This search looked among 11 crystals with the half-Heusler structure for one with a density of 6.34 g/cm³, within 0.20 g/cm³, calculating one candidate after another with LDA in GPAW 26.7.0. For all candidates the mean atomic mass was known in advance:

| candidate | mean atomic mass (u) |
|---|---|
| YPtSb | 135.25 |
| HfRhAs | 118.77 |
| TiNiSi | 44.88 |
| AlCoCu | 49.82 |
| ScAuSn | 120.21 |
| LuHgSn | 164.76 |
| ZrPtGe | 119.64 |
| ZnNiSb | 81.94 |
| VFeSb | 76.18 |
| AlCoPt | 93.67 |
| HfNiGe | 103.27 |

Previous results for crystals with the half-Heusler structure indicated that the density mostly rose with the mean atomic mass, those with a higher mean atomic mass having a higher density. The search followed this.

The first candidate was HfNiGe, with a density of 10.90 g/cm³. Since the value exceeded the target, TiNiSi, with its lower mean atomic mass of 44.88 u, was taken next, giving 5.47 g/cm³. A linear estimate from the last two results pointed to a mean atomic mass of about 54.24 u. The nearest remaining candidate was AlCoCu (49.82 u), which gave 6.27 g/cm³. The crystal sought had been found, after three runs.